The question is at which pressure the density of GeSb2Se4 (I-4m2) reaches 6.00 g/cm³, within 0.01 g/cm³. I answer it with PBEsol calculations in VASP 6.6.1. Runs are available only at 0, 0.5, 1 and 1.5 GPa.

The first run, at 0 GPa, gives 5.90 g/cm³. It is known that pressure raises the density. The value I have is too low, so I stepped to 0.5 GPa on the appropriate side and obtained 5.95 g/cm³. A linear estimate from the last two points puts the target near 1.00 GPa. I ran the closest setting, 1 GPa, and got 6.00 g/cm³. That is within tolerance, so I stopped there.

All runs from the steps above appear below in chronological order.

| pressure (GPa) | density (g/cm³) |
|---|---|
| 0 | 5.90 |
| 0.5 | 5.95 |
| 1 | 6.00 |